A search over the biaxial strain in the (0001) plane for a wanted electronic permittivity of AlCuO2 (P6_3/mmc)

At which biaxial strain in the (0001) plane does the electronic permittivity of AlCuO2 (P6_3/mmc) reach 5.737, within 0.010? This is answered by calculations with PBEsol in VASP. We can perform runs at -1.2, 0, +1.2 and +2.4 %, but at no other settings.

The first run, at +2.4 %, gives 5.499.

At the outer end of the range, the first run fell short of the target. This leaves one direction open, and the protocol continues with +1.2 %. The value obtained there is 5.572.

A linear estimate from the last two points puts the target near −1.5 %, so the run is made at −1.2 %, the closest setting available, and gives 5.737.

The deviation from the target is now within the tolerance. The search therefore ends after three runs.

To close the protocol, the runs are listed below in the same order in which they were made.

| strain (%) | electronic relative permittivity |
|---|---|
| 2.4 | 5.499 |
| 1.2 | 5.572 |
| −1.2 | 5.737 |